For V (bcc), I searched for the share of V replaced by W that gives a mean nearest-neighbour distance of 2.75 Å within 0.01 Å, using calculations with PBE in GPAW 26.7.0. Runs were possible only at 0, 25, 50, 75 and 100 %, so I had to choose from these values.

For a starting point I chose 25 %. This gave 2.64 Å.

Since the result was too low and a single run did not show the direction, I ran a second calculation at 75 %, which gave 2.72 Å.

A linear estimate from the last two runs put the target at about 94 %. I could not use that value exactly, so I ran 100 % instead and obtained 2.76 Å.

That is close enough to the target of 2.75 Å, and the search ended after three runs.